# Finding the share of In replaced by Al that gives In2TeSe (single layer) a chosen mean nearest-neighbour distance

We look for the share of In replaced by Al at which the mean nearest-neighbour distance of In2TeSe (single layer) reaches 2.5343 Å, within 0.0040 Å, using PBEsol in GPAW. The available settings are 0, 33.3, 66.7, 83.3 and 100 %, and runs are limited to these.

We start at 100 % and obtain 2.5189 Å. Since the opening run used a limiting setting and its value was too low, only one side is left to try. Running 66.7 % next gives 2.5444 Å. Next, a linear estimate: about 80 %. The nearest available setting is 83.3 %, and it gives 2.5337 Å. This lies within the tolerance of the target, so the search ends after three runs.